This search looks for the strain along [001] under uniaxial stress that gives Ba2HfO4 (I4/mmm) a volume per atom of 16.19 Å³, allowing 0.01 Å³. All runs are done in Quantum ESPRESSO 7.5 with PBEsol. Runs are possible only at the following settings: -3, -2, -1 and 0 %.

The first run, at 0 %, gives 16.35 Å³. -1 % is chosen next because the value so far is too high and stretching a crystal usually gives it more volume. It gives 16.27 Å³. A straight line through the last two runs reaches the target at about -2.0 %. The nearest available setting is -2 %, which gives 16.19 Å³. This meets the target of 16.19 Å³ within the tolerance, and the search is complete after three runs.